Looking for a density of 8.5 g/cm³ within 0.2 g/cm³ among 11 crystals that contain vanadium, calculating one candidate at a time with BEEF-vdW in VASP.

The mean atomic mass of each candidate is already known:

| candidate | structure | mean atomic mass (u) |
|---|---|---|
| VIr | Cmmm | 121.58 |
| TaV3C4 | Pm-3m | 47.73 |
| VCu2 | Immm | 59.34 |
| VGeS4 | I4_1md | 41.97 |
| V2Mo2Si7Ge | Cm | 46.92 |
| VO2 | rutile | 27.65 |
| V3Pd2 | I4/mmm | 73.13 |
| VMoGe4 | Cmme | 72.90 |
| VMo | CsCl type | 73.45 |
| V2GaInO8 | P2 | 34.53 |
| V3Cr5 | P4/mmm | 51.60 |

In earlier results for crystals that contain vanadium, those with a higher mean atomic mass mostly showed a higher density. So we lean on the mean atomic mass when choosing.

First candidate: VIr, with a density of 14.5 g/cm³.

The last result is above the target, so the search moves to a lower mean atomic mass. VMoGe4, with 72.90 u, gives 8.0 g/cm³.

A straight line through the last two results puts the target at a mean atomic mass of about 76.64 u. Of those left, VMo (73.45 u) is closest, and it gives 8.4 g/cm³.

This one fits 8.5 g/cm³ within the tolerance, so the search ends here after three runs.